### Search for a target maximum zone-centre phonon frequency without LO shift among crystals that contain germanium

Using SevenNet-l3i5 in SevenNet, the maximum zone-centre phonon frequency without LO shift of 9 crystals that contain germanium is calculated one candidate at a time until one lies within 30 cm⁻¹ of 525 cm⁻¹.

For each candidate, the mean nearest-neighbour distance from earlier calculations is given in the table.

| candidate | mean nearest-neighbour distance (Å) |
|---|---|
| Zn2AuPtGe2 (R-3m) | 2.61 |
| Ge6Se5S (P2/m) | 2.81 |
| Si2GeSnO8 (Cmm2) | 1.83 |
| ZrHf3Si2Ge2 (Pm) | 2.62 |
| Si2Ge3SnN8 (Pm) | 1.81 |
| Cd2GeSnO6 (R3) | 2.01 |
| CoPt3Ge4 (Pm) | 2.45 |
| Ga2SiGeO7 (Cm) | 1.73 |
| HfGeN2 (R-3m) | 2.29 |

Among crystals that contain germanium, a larger mean nearest-neighbour distance has mostly gone with a lower maximum zone-centre phonon frequency without LO shift in earlier results, and the search uses this as a guide. We start with Zn2AuPtGe2, which gives 150 cm⁻¹. This lies below the target. With its smaller mean nearest-neighbour distance of 2.01 Å, Cd2GeSnO6 is calculated next and gives 668 cm⁻¹. A linear estimate from the last two results places the target near a mean nearest-neighbour distance of 2.18 Å. The closest remaining candidate is HfGeN2, at 2.29 Å, with 507 cm⁻¹. This result lies within the tolerance, so this crystal is the one looked for.